Choosing the share of Ga replaced by Al for a set lattice parameter a in Ga3InO6 (Cm)

Wanted is the share of Ga replaced by Al at which the lattice parameter a of Ga3InO6 (Cm) comes to 12.518 Å, give or take 0.010 Å. The answer comes from calculations with MACE-MPA-0+D3(BJ) in MACE. Runs are possible only at 0, 16.7, 66.7, 83.3 and 100 %.

The search begins at 16.7 %, which gives 12.545 Å. This is too high. One run does not show which way to go, so a second run follows at 0 %. It gives 12.651 Å.

The direction was wrong, so the next run is at 83.3 %, on the other side. It gives 12.405 Å. A straight line through the last two runs reaches the target near 45 %. The nearest available setting is 66.7 %, which gives 12.519 Å. This meets the target of 12.518 Å. The search took four runs.